The task is to find, among 11 films that contain carbon, a crystal whose surface energy is 1.613 J/m². A deviation of 0.100 J/m² is allowed. The calculations use r2SCAN+D3(BJ) in the unnamed code, one crystal after another. Each candidate's mean nearest-neighbour distance is known from earlier calculations and is shown in the table.

```
candidate        crystal structure    film  mean nearest-neighbour distance (Å)
CO2(001)                  P4_12_12  12.7 Å                                 1.34
SiC(100)                      C2/m  10.0 Å                                 1.72
TiV2C2(11-20)                 R-3m   7.3 Å                                 1.96
Ag2CO3(001)                 P2_1/m   9.8 Å                                 1.58
ZnCN2(110)                   I-42d  15.5 Å                                 1.40
TaNbC2(110)                 P4/mmm   4.5 Å                                 2.14
Mg3RuC4(100)                  Immm   6.8 Å                                 1.79
TaC(110)                 rock salt   4.7 Å                                 2.17
CdCN2(11-20)                  R-3m  12.3 Å                                 1.49
HfTaNbC3(010)                 Imm2   6.7 Å                                 2.18
RbSrCO3F(11-20)              P-6m2  13.2 Å                                 1.84
```

Earlier results for films that contain carbon show that those with a larger mean nearest-neighbour distance mostly have a higher surface energy. We use this to choose the next candidate.

The first candidate is TaNbC2(110). Its surface energy comes out as 2.170 J/m².

The result lies above the target. So we turn to TiV2C2(11-20), which has a smaller mean nearest-neighbour distance of 1.96 Å. Its value is 3.962 J/m².

For TiV2C2(11-20) the value moved the wrong way. The rule of thumb fails here. The mean nearest-neighbour distance alone does not decide the result. We continue. We are too high. A crystal with a smaller mean nearest-neighbour distance should help. CdCN2(11-20) has 1.49 Å and gives 0.713 J/m².

Draw a straight line through the last two points. It meets the target near a mean nearest-neighbour distance of 1.62 Å. The closest remaining candidate is Ag2CO3(001) (1.58 Å). The result is 0.642 J/m².

The value for Ag2CO3(001) went away from the target. The mean nearest-neighbour distance is clearly not the only factor. The search continues. We are too low. A crystal with a larger mean nearest-neighbour distance should help. Mg3RuC4(100) has 1.79 Å and gives 1.556 J/m².

This matches the target of 1.613 J/m², so this crystal is the answer.